Strain along [100] under uniaxial stress as a control on the uniaxial stress of GaAlAs2 (P-4m2)

At which strain along [100] under uniaxial stress does the uniaxial stress of GaAlAs2 (P-4m2) reach 1.116 GPa, within 0.100 GPa? We answer this with LDA calculations in Quantum ESPRESSO 7.5. The choice of settings is limited to -1, -0.5, +0.5 and +1 %.

At −0.5 %, the first calculation yields −0.586 GPa. The value so far is too low. Since more stretching needs more tensile stress, the next run uses +0.5 %. It gives 0.566 GPa. From the last two runs, a linear estimate gives roughly +0.98 %. The nearest setting is +1 %, with a result of 1.122 GPa. The deviation from the target of 1.116 GPa is within the tolerance, so no further runs are needed.